Task: find the pressure at which the volume per atom of ZrTiO4 (I4_1md) reaches 11.214 Å³, within 0.030 Å³. Calculations use revTPSS in VASP 6.6.1. Only 0, 3, 6, 9 and 12 GPa are available as settings for the runs.

A first run at 0 GPa gives a value of 11.786 Å³.

Status: the value is too high. It is known that pressure lowers the volume per atom. Setting 3 GPa lies on the side this indicates, and its result is 11.623 Å³.

The change was in the right direction but too small, so 6 GPa is run next and gives 11.471 Å³.

The last two runs, joined by a straight line, point to roughly 11.1 GPa. Run at 12 GPa: 11.197 Å³.

The search ends here, since the result is close enough to the target. Total: four runs.